The aim was to find, among 14 crystals of space group R3m, a crystal whose effective electron mass equals 0.131 mₑ to within 0.020 mₑ. Each candidate was calculated in turn using LDA in Quantum ESPRESSO 7.5. The crystal structures used in these calculations had previously been relaxed with PBEsol.

Values of minimum direct gap for each candidate, taken from earlier calculations, are listed below.

```
candidate   minimum direct gap (eV)
TiSi2N4                         1.5
ZnSiN2                          0.8
ScAlO3                          4.4
Al5SbAs4                        0.6
CdSnSe2                         0.7
Al5As3P2                        2.0
HfSi2N4                         2.3
B2CS                            2.8
Si2GeN4                         2.5
SrTiO3                          2.3
ZrSi2N4                         2.2
SrHfO3                          4.1
Rb2SeI3Cl3                      1.4
Al2AsP                          2.1
```

In previous work on crystals of space group R3m, crystals with a larger minimum direct gap were found for the most part to have a larger effective electron mass. This observation informed the order in which candidates were examined. The search started with SrHfO3, yielding 0.485 mₑ. To lower the value, a candidate with a smaller minimum direct gap was selected. B2CS, with 2.8 eV, gave 0.350 mₑ. Linear estimation from the two most recent results points to a minimum direct gap of about 0.7 eV. Among the remaining crystals, CdSnSe2, with 0.7 eV, is closest and gave 0.129 mₑ. The target is met by CdSnSe2, with a value of 0.129 mₑ, after three runs.